Search for the biaxial strain in the (010) plane that brings the strain normal to the plane of MnZnS2 (Cm) to 0.9 %, within 0.2 %, using PBEsol calculations in SIESTA. Only -2, -1, +1 and +2 % can be run, and nothing else is available.

Starting at +1 % gives −1.0 %. The result is too low, and a crystal that is stretched in a plane usually gets thinner across it. Moved to −2 % accordingly, which gives 2.1 %. A straight line through the last two runs reaches the target at about −0.8 %. Nearest available setting is −1 %, which gives 1.0 %. Inside the tolerance, so search finished. Total: three runs.